Matching a chosen minimum direct gap within crystals of space group Imm2

This search goes through 12 crystals of space group Imm2 one at a time, calculating the minimum direct gap with HSE06 in the unnamed code, until one reaches 2.330 eV within 0.200 eV.

Earlier calculations give the following values of mean nearest-neighbour distance for the candidates.

| candidate | mean nearest-neighbour distance (Å) |
|---|---|
| MgSn2Pb2Se5 | 2.905 |
| SiGe5 | 2.423 |
| Sc3GaInN5 | 2.190 |
| ScGa2InS6 | 2.400 |
| Cd4HgTe4Se | 2.770 |
| Mg2ZnCd2S5 | 2.446 |
| BaSrZr2O6 | 2.198 |
| BaHf2PbO6 | 2.161 |
| SrHf2PbO6 | 2.170 |
| Zn4CdTe4Se | 2.605 |
| ScGa2InSe6 | 2.535 |
| ScGa2InO6 | 1.976 |

Earlier results for crystals of space group Imm2 show that those with a larger mean nearest-neighbour distance mostly have a smaller minimum direct gap, which guides the choice here. The first candidate is SrHf2PbO6, and its minimum direct gap comes out as 4.859 eV. That is too high, so a crystal with a larger mean nearest-neighbour distance is next: Zn4CdTe4Se, whose mean nearest-neighbour distance is 2.605 Å. It gives 1.902 eV. Linear estimate from the last two results: a mean nearest-neighbour distance of about 2.542 Å. The closest remaining candidate is ScGa2InSe6, at 2.535 Å, which gives 0.239 eV. The result for ScGa2InSe6 moved away from the target, against the rule of thumb, so mean nearest-neighbour distance is not all that counts. The search goes on. As the result is below the target, the next candidate should have a smaller mean nearest-neighbour distance. Sc3GaInN5, at 2.190 Å, comes out at 2.294 eV. Sc3GaInN5 gives 2.294 eV, close enough to 2.330 eV. Search closed after four runs.